The question was which of 11 crystals that contain fluorine has a density of 3.5 g/cm³, within 0.1 g/cm³. We calculated the density for one candidate at a time with PBE in Quantum ESPRESSO 7.5. The candidates and their already known mean atomic masses were as follows.

```
candidate       structure  mean atomic mass (u)
Ba3CaMg2B3O9F3         R3                    35
Cs2GeF6             Fm-3m                    50
ZnF2                 Pbcn                    34
Li2MoF6          P4_2/mnm                    25
Cs2TiAgF6           Fm-3m                    54
Rb2CrAgF6           Fm-3m                    44
CaLiAlF6            P-31c                    21
MnFeF4               Cmmm                    31
Rb2KCrF6            Fm-3m                    38
MgPb2F6             P-3m1                    61
BeF2               P3_121                    16
```

For crystals that contain fluorine, earlier results indicated that the density is mostly higher where the mean atomic mass is higher. The choice was guided by this. First calculated was Ba3CaMg2B3O9F3, with a density of 4.0 g/cm³. Too high. The next candidate, MnFeF4, had a lower mean atomic mass of 31 u and came out at 4.0 g/cm³. Since the result was too high, we chose CaLiAlF6, with a lower mean atomic mass (21 u). Its result was 2.9 g/cm³. The last two results, on a straight line, pointed to a mean atomic mass of about 26 u. Among those left, Li2MoF6 (25 u) was nearest. Its result was 3.5 g/cm³. It was within the tolerance, so this crystal was the one sought and the search stopped.